Choosing one of the films that contain iodine by its ionisation energy

In this part I wanted to find out which of 14 films that contain iodine has an ionisation energy of 6.01 eV, within 0.05 eV. I calculated the ionisation energy for one candidate at a time with PBEsol in GPAW 26.7.0.

The following table shows the band gap of the candidates, as known from earlier calculations.

| candidate | crystal structure | film | band gap (eV) |
|---|---|---|---|
| KI(001) | rock salt | 10.5 Å | 4.01 |
| BaIF(100) | P4/nmm | 4.6 Å | 4.13 |
| In3Au2I5(001) | – | 12 Å, Au at the surface | 1.07 |
| Ca3H2I4(100) | I4/mmm | 17.9 Å | 2.55 |
| Hg2AsI(11-20) | R3m | 4.5 Å | 2.02 |
| Na4H2ICl(11-20) | – | 7 Å, I at the surface | 3.29 |
| PtI2(010) | P2_1/c | 8.5 Å | 0.60 |
| AgAsPI(110) | Pmm2 | 5.5 Å | 0.33 |
| In2IBr(010) | Amm2 | 9.3 Å | 1.33 |
| CsRbSiI5Br(010) | Imm2 | 7.9 Å | 0.67 |
| Cs2NaScI6(110) | Fm-3m | 8.4 Å | 2.46 |
| CsI(110) | CsCl type | 6.4 Å | 3.54 |
| LiI(001) | rock salt | 8.9 Å | 4.25 |
| Cs2RbI3(110) | I4/mmm | 11.3 Å | 3.91 |

Earlier results for films that contain iodine show that those with a larger band gap mostly have a higher ionisation energy. I used this to guide my choice.

1. The first candidate I calculated was Cs2RbI3(110), and its ionisation energy came out as 5.50 eV.
2. To bring the result up, I went to LiI(001), which has a larger band gap (4.25 eV). Its result was 6.02 eV.

So this is the crystal I was searching for, and I stopped at this point.